Which of 9 crystals of space group Ama2 has a Debye temperature of 272.31 K, within 7.00 K? Calculations with MACE-MPA-0 in MACE, one candidate at a time, can find out.

Earlier calculations already give the volume per atom of each candidate, as the table shows.

```
candidate   volume per atom (Å³)
MgMn2Ir                     14.6
ZnCu2GeTe4                  28.3
Zn2GaAgS4                   21.3
Ni2CuSn                     13.4
SnPb2Se4                    31.1
AlInAg2Se4                  27.2
Ta2NbSb                     18.6
Lu2ScTaO7                   12.5
CdCu2GeTe4                  30.1
```

Among crystals of space group Ama2, a larger volume per atom has mostly gone together with a lower Debye temperature in earlier results, and that pattern guides the search.

1. To begin, SnPb2Se4 is calculated. Its Debye temperature is 130.52 K.
2. Since the value is below the target, Zn2GaAgS4 follows, its volume per atom of 21.3 Å³ being smaller. It returns 269.44 K.

This is the crystal the search was looking for, found after two runs.